# Searching crystals of two elements for one with the wanted maximum zone-centre phonon frequency without LO shift

To find a crystal with a maximum zone-centre phonon frequency without LO shift of 192.02 cm⁻¹ (within 10.00 cm⁻¹) among 14 crystals of two elements, I ran PET-OMat-S calculations in UPET, one candidate after another.

Earlier calculations already give us the mean nearest-neighbour distance for every candidate, listed here:

```
candidate           mean nearest-neighbour distance (Å)
Si5Sn3 (P-43m)                                     2.49
Mn5Co9 (P3m1)                                      2.43
Al2Sn (P6_222)                                     3.00
Ni3Pt (Cu3Au type)                                 2.58
Ti3Ge (Pm-3n)                                      2.60
V3Mo5 (Im-3m)                                      2.68
Si11Ge (C222)                                      2.48
Ni4N (P-43m)                                       1.74
In3Au7 (C2)                                        2.88
PdPt3 (Pmmm)                                       2.80
Au3Pd (Cu3Au type)                                 2.90
Ta2W (CdI2 type)                                   2.80
FePd (WC type)                                     2.67
NiAg (P4/mmm)                                      2.70
```

I chose candidates with one trend in mind: in earlier results for crystals of two elements, those with a larger mean nearest-neighbour distance tend to have a lower maximum zone-centre phonon frequency without LO shift. For NiAg, the first candidate, the maximum zone-centre phonon frequency without LO shift came out as 223.42 cm⁻¹. With the result too high, I turned to PdPt3, which has a larger mean nearest-neighbour distance (2.80 Å), and obtained 192.13 cm⁻¹. This crystal fits the target, so no further candidates needed checking.